At which biaxial strain in the (0001) plane does the volume per atom of K4HgCS (R3m) come to 29.251 Å³, within 0.100 Å³? We answer this with PBEsol calculations in VASP. The workflow supports runs at -2, -1, 0, +1 and +2 % and at no other settings.

Our first run is at 0 % and gives 30.176 Å³. The value so far is too high. Since stretching a crystal usually gives it more volume, the next setting to try is -1 %, which gave 29.705 Å³. A linear estimate based on the last two runs gives about -2.0 %. The closest available choice is -2 %, which yields 29.243 Å³. That is inside the tolerance for a target of 29.251 Å³, so we stop after three runs.